The pressure is sought at which SrHfO3 (cubic perovskite) has a density of 7.615 g/cm³ within 0.020 g/cm³. Each run is a PET-MAD-S 1.6 calculation in UPET 0.3.1. The choice of setting is restricted to 0, 2, 4 and 8 GPa.

At 8 GPa, the first result is 7.818 g/cm³. With the value too high and given that pressure raises the density, the next run uses 4 GPa. It gives 7.657 g/cm³. The last step fell short in the right direction, so 0 GPa, further on, comes next: 7.484 g/cm³. With the target between the results at 0 GPa and 4 GPa, the next run at 2 GPa gives 7.572 g/cm³. The search ends without a match. Settings 2 GPa and 4 GPa are neighbours whose results bracket 7.615 g/cm³, yet both fall outside the tolerance. Closest is 4 GPa, at 7.657 g/cm³, and a straight line between the two results meets the target near 3.0 GPa.

The runs above are tabulated in the order made.

| pressure (GPa) | density (g/cm³) |
|---|---|
| 8 | 7.818 |
| 4 | 7.657 |
| 0 | 7.484 |
| 2 | 7.572 |